Locating a crystal with a specified Young's modulus among crystals that contain lutetium

Target: a Young's modulus of 244.36 GPa, within 6.00 GPa, among 10 crystals that contain lutetium. Candidates are calculated sequentially with PBEsol in GPAW. The volume per atom of each candidate is known from earlier calculations and is listed below.

```
candidate	volume per atom (Å³)
Lu3TiH8 (Pm-3m)	9.3
LuTa2AlO8 (Immm)	11.6
LaLuO3 (P-3m1)	14.3
LuYAgOs (F-43m)	19.9
LaLuO3 (P6_3/mmc)	15.9
LuTaO4 (I-4m2)	14.2
LuCdSn (half-Heusler)	25.4
LuSe (rock salt)	21.4
LuYOs4Si4 (Cmmm)	16.2
LuAu (CsCl type)	21.1
```

Among crystals that contain lutetium, a larger volume per atom has mostly gone with a lower Young's modulus in earlier results. The search uses this to decide which candidate to try.

1. We begin with LuYAgOs, which gives 120.95 GPa.
2. As the value falls short of the target, a crystal with a smaller volume per atom is chosen next. This is LuTa2AlO8, at 11.6 Å³, and the result is 241.75 GPa.

As this falls within the tolerance, the search ends with this crystal after two runs.